The target is a volume per atom of 16.39 Å³ for CuBSe2 (I-42d), to within 0.04 Å³. The setting varied is biaxial strain in the (001) plane, and each run uses PBEsol in GPAW. The data cover the settings -4.5, -3, -1.5 and 0 % and no others.

The first run, at 0 %, gives 16.63 Å³. It is known that stretching a crystal usually gives it more volume. With the current value too high, the next run uses −1.5 % and yields 16.40 Å³. The search is complete after two runs, since the result lies within the tolerance.